### Finding the share of Te replaced by S at which SrTe (rock salt) reaches the wanted refractive index

We want to know at which share of Te replaced by S the refractive index of SrTe (rock salt) comes to 2.395, give or take 0.010. The calculations were done with PBEsol in the unnamed plane-wave code. I should say that runs are possible at 0, 25, 50, 75 and 100 % and at nothing in between.

The first run, at 50 %, gave 2.363. This is below the target, but a single run doesn't show which way to move. A second run at 25 % gave 2.431. The closest result comes from 50 %, at 2.363, and it still lies outside the tolerance. The target of 2.395 sits between the results for 25 % and 50 %, two neighbouring settings, and a straight line between those results would reach it at about 38 %.